The question addressed here is what share of Mo replaced by W gives MoTe2 (single layer) a lattice parameter a of 3.4936 Å, to within 0.0040 Å. Each step is a calculation with MACE-MPA-0, carried out in MACE. The available settings are limited to 0, 25, 50, 75 and 100 %.

The first run, at 75 %, gives 3.4821 Å. Being too low, the first result leaves the direction open. A second run at 25 % returns 3.4472 Å. The last two runs, joined by a straight line, point to about 91 %. Taking the nearest available setting, 100 %, gives 3.4955 Å. The value is accepted, being within the tolerance, and the search ends.